The aim of this series of runs is to find the biaxial strain in the (001) plane at which the mean nearest-neighbour distance of Hf3Si3N8 (C2) reaches 1.7899 Å, within 0.0005 Å. Each run is an r2SCAN calculation in VASP. Runs can be carried out at -0.5, 0, +0.5 and +1 % and at no other settings.

At 0 %, the starting point, the calculation yields 1.7932 Å. The result up to here was too high. Given that stretching a crystal usually moves its atoms apart, the appropriate next setting was −0.5 %, and it gave 1.7898 Å. That result lies close enough to the target of 1.7899 Å, and no further runs were needed. An interpolation between the runs places the setting for exactly 1.7899 Å at about −0.485 %.